**AlGaIn2O6 (P-6m2): density controlled by pressure**

For AlGaIn2O6 (P-6m2), the pressure is sought at which the density comes to 6.28 g/cm³ (within 0.02 g/cm³). The runs use PBE in VASP. Only the settings 0, 3, 6 and 9 GPa are available for runs.

Starting at 0 GPa, the result is 6.03 g/cm³. The result so far is too low. As pressure raises the density, the search moves to 3 GPa, which yields 6.13 g/cm³. Since the last step fell short, the search goes on to 6 GPa, which gives 6.22 g/cm³. Drawing a straight line through the last two results puts the target near 8.0 GPa. The run at 9 GPa, the nearest setting, gives 6.31 g/cm³. Result: no setting qualifies. The neighbours 6 GPa and 9 GPa bracket 6.28 g/cm³ without reaching the tolerance. 9 GPa is nearer, with 6.31 g/cm³. On a straight line between them, 6.28 g/cm³ is reached at about 8.0 GPa.